The question for Si7Sn (P-43m) is this: at which biaxial strain in the (001) plane does its maximum zone-centre phonon frequency without LO shift come to 478.4 cm⁻¹, within 0.8 cm⁻¹? Calculations with PET-OMAD-S in UPET will tell us. In answering this, we are restricted to the settings at which a run can be made, namely -1, -0.5, 0, +0.5 and +1 %.

We begin at −1 %, where the calculation yields 483.9 cm⁻¹. The first run was made at one end of the range of settings, and its value came out too high. Only settings on one side of it are left to try, so we turn next to 0 %, which gives 476.2 cm⁻¹.

Fitting a straight line to the last two points, we expect the target at about −0.29 %, so the next run is at −0.5 %, the nearest available setting. It yields 480.1 cm⁻¹. The neighbouring settings −0.5 % and 0 % give results on either side of the target of 478.4 cm⁻¹, yet neither falls within the tolerance. The closer of the two is −0.5 %, with 480.1 cm⁻¹, and a straight line between the two results would reach the target at about −0.28 %.

The table below collects all of the runs just described, listed in the order in which they were carried out.

| strain (%) | max. phonon at Γ, no LO shift (cm⁻¹) |
|---|---|
| −1 | 483.9 |
| 0 | 476.2 |
| −0.5 | 480.1 |